Of 10 films that contain molybdenum, one was sought with a surface energy of 3.2 J/m², within 0.1 J/m². The surface energy was calculated candidate by candidate, using PBEsol in VASP. For each candidate the mean nearest-neighbour distance had been calculated before. The table gives these values.

```json
[
  {"candidate": "Co3Mo(0001)", "crystal structure": "P6_3/mmc", "film": "8.1 Å", "mean nearest-neighbour distance (Å)": 2.4252},
  {"candidate": "AlMoSi(0001)", "crystal structure": "P3_212", "film": "11.0 Å", "mean nearest-neighbour distance (Å)": 2.5524},
  {"candidate": "W2MoSi6(100)", "crystal structure": "C2/m", "film": "11.7 Å", "mean nearest-neighbour distance (Å)": 2.5510},
  {"candidate": "W2Mo(010)", "crystal structure": "Fmmm", "film": "6.7 Å", "mean nearest-neighbour distance (Å)": 2.6633},
  {"candidate": "HfMoP(10-10)", "crystal structure": "P-62m", "film": "17.8 Å", "mean nearest-neighbour distance (Å)": 2.5401},
  {"candidate": "NbMo2(10-10)", "crystal structure": "P-3m1", "film": "7.7 Å", "mean nearest-neighbour distance (Å)": 2.5628},
  {"candidate": "TiMoSi3Ge(100)", "crystal structure": "C2", "film": "4.1 Å", "mean nearest-neighbour distance (Å)": 2.5213},
  {"candidate": "MoO2(001)", "crystal structure": "P4_2/mnm", "film": "7.9 Å", "mean nearest-neighbour distance (Å)": 1.9004},
  {"candidate": "ZrMo2N3(010)", "crystal structure": "Cmc2_1", "film": "15.0 Å", "mean nearest-neighbour distance (Å)": 2.1425},
  {"candidate": "WMo5(100)", "crystal structure": "C2/m", "film": "15.4 Å", "mean nearest-neighbour distance (Å)": 2.6216}
]
```

Guide for the choice: in earlier results for films that contain molybdenum, those with a larger mean nearest-neighbour distance mostly also had a higher surface energy.

Run 1 was on MoO2(001). The surface energy came to 1.3 J/m². Too low, so a crystal with a larger mean nearest-neighbour distance was taken next: HfMoP(10-10) (mean nearest-neighbour distance 2.5401 Å). It gave 2.5 J/m². To bring the value up toward the target, a larger mean nearest-neighbour distance was tried: W2Mo(010), at 2.6633 Å, which gave 3.5 J/m². A straight line through the last two results put the target at a mean nearest-neighbour distance of about 2.6263 Å. Of those left, WMo5(100) came nearest (2.6216 Å) and gave 3.3 J/m². That matched the target of 3.2 J/m² within the tolerance, and the search among crystals stopped here.